Calculations with PBEsol, run in VASP, are used to locate the biaxial strain in the (0001) plane at which the mean nearest-neighbour distance of VMoN2 (P-3m1) comes to 2.0908 Å, with a tolerance of 0.0020 Å. Calculations are available at -2.4, -1.2, 0, +1.2 and +2.4 % and at no other settings.

A first calculation is made at -2.4 % and returns 2.0603 Å.

The value so far is too low. Since stretching a crystal usually moves its atoms apart, the next setting is 0 %, which gives 2.0804 Å.

The linear estimate from the last two runs is about +1.2 %, and the nearest available setting, +1.2 %, yields 2.0909 Å.

This lies within the tolerance of the target, and the search ends after three runs.